Out of 11 crystals of space group I4_1/a, we want the one with a minimum direct gap of 1.791 eV, give or take 0.100 eV. Each candidate gets its own r2SCAN run in VASP 6.6.1. Earlier calculations gave the mean nearest-neighbour distance for every candidate. The table lists them.

```
candidate	mean nearest-neighbour distance (Å)
CaTeO4	1.930
Au2PbO4	2.103
VInO4	1.816
HfSnO4	2.006
CaAu2O4	2.077
BaAu2O4	2.117
CaWO4	1.906
CaMoO4	1.891
ScTaO4	1.942
KTcSe4	2.452
BiAsO4	1.827
```

We look at earlier results for crystals of space group I4_1/a. Those with a larger mean nearest-neighbour distance mostly show a smaller minimum direct gap. So we choose with that in mind. Start with HfSnO4. It comes out at 3.829 eV. Above target. Next is BaAu2O4, whose mean nearest-neighbour distance is larger, at 2.117 Å. We get 1.831 eV. That matches 1.791 eV. This is the one. It took two runs.